Density of Ba2Sn3PbO9 (P4/mmm) as a function of pressure

At what pressure does the density of Ba2Sn3PbO9 (P4/mmm) come to 8.03 g/cm³, within 0.02 g/cm³? To answer this, we carried out PBE calculations with VASP 6.6.1. The setting can take only the values 0, 2.5, 5, 7.5 and 10 GPa, and no other values were available for the calculations.

At 0 GPa, the first calculation yields 7.54 g/cm³. Our value is too low. We know that pressure raises the density, so the next setting to try is 2.5 GPa, and it yields 7.68 g/cm³. The value approached the target without reaching it, so the next run is further along, at 5 GPa. This yields 7.80 g/cm³. Fitting a straight line to the last two points gives an estimate of about 9.8 GPa. The next run is at the nearest available setting, 10 GPa, and gives 8.03 g/cm³. This is within the tolerance, so the search is complete.